This search looks among 12 crystals of space group P-3m1 that contain carbon for a maximum instantaneous d-shell moment of 1.55 μB, within 0.01 μB, calculating one candidate at a time with PBEsol+DMFT in w2dynamics 1.1.5 on the bands of Quantum ESPRESSO 7.5. Before these calculations, all structures were relaxed with r2SCAN. The calculations assume a paramagnet at 600 K. For the candidates, earlier calculations provide the maximum lasting d-shell moment listed here.

```
candidate	max. lasting moment of a d shell (μB)
Ti2Nb4C3	0.110
ZrTiC2	0.062
HfNb2C3	0.074
Ti2VC3	0.134
TiNbAlC	0.078
Ta2VC3	0.207
HfMo2C3	0.109
Zr2VC3	0.192
Ta2NbC3	0.060
Nb2VC3	0.179
ZrNbC2	0.077
Zr2Nb4C3	0.104
```

For crystals of space group P-3m1 that contain carbon, earlier results indicate that the maximum instantaneous d-shell moment is mostly larger where the maximum lasting d-shell moment is larger, which informs the choice of candidate.

For the first candidate, Ti2VC3, the result is 1.71 μB. ZrTiC2 follows, as its maximum lasting d-shell moment of 0.062 μB is smaller and the last result was too high. The result is 1.48 μB. A straight line through the last two results puts the target at a maximum lasting d-shell moment of about 0.084 μB. Of those left, TiNbAlC comes nearest (0.078 μB), and it gives 1.69 μB. Using a straight line through the last two results, the target maximum lasting d-shell moment is about 0.067 μB. Among the remaining candidates HfNb2C3 is closest, at 0.074 μB, and yields 1.65 μB. After four runs, no crystal matching the target of 1.55 μB was found. The results and the search rule place the required maximum lasting d-shell moment between 0.062 μB and 0.074 μB. No remaining candidate lies in this interval. Closest so far: ZrTiC2, with 1.48 μB.